Which of 10 crystals that contain aluminium has a bulk modulus of 175.5 GPa, within 6.0 GPa? To answer this, we run vdW-DF-C09 calculations in SIESTA 5.4.2, one candidate at a time.

Earlier calculations supply the formation energy for all candidates, and I list them here.

| candidate | structure | formation energy (eV/atom) |
|---|---|---|
| Al2PN | R3m | -0.80 |
| Al3S4 | Fd-3m | -1.18 |
| MnAlCoSi | F-43m | -0.46 |
| ScAlBi2O6 | R3 | -2.31 |
| AlPSe4 | I-4 | -0.36 |
| Al2TeSe | R3m | -0.51 |
| Ba3Al2Pb2 | Immm | -0.54 |
| Ba3Al2In2 | Immm | -0.39 |
| AlGaSe5 | I-4 | -0.50 |
| ScAlIn2O6 | R3 | -2.61 |

The choice follows a trend from earlier results. In crystals that contain aluminium, the bulk modulus is mostly lower when the formation energy is higher. The search opens with Al2PN, which gives 110.8 GPa. To raise the result, we look for a crystal with a lower formation energy. Al3S4, at -1.18 eV/atom, gives 87.1 GPa. For Al3S4, the result departs from the target, which the rule of thumb does not predict. Other factors besides the formation energy play a role, so we continue. Since the last value is too low, the next candidate is ScAlBi2O6, with a lower formation energy of -2.31 eV/atom. We obtain 150.9 GPa. Because the result is too low, we move to a lower formation energy and choose ScAlIn2O6 (-2.61 eV/atom). Its result is 177.1 GPa. The result falls within the tolerance, so this is the crystal the search is after.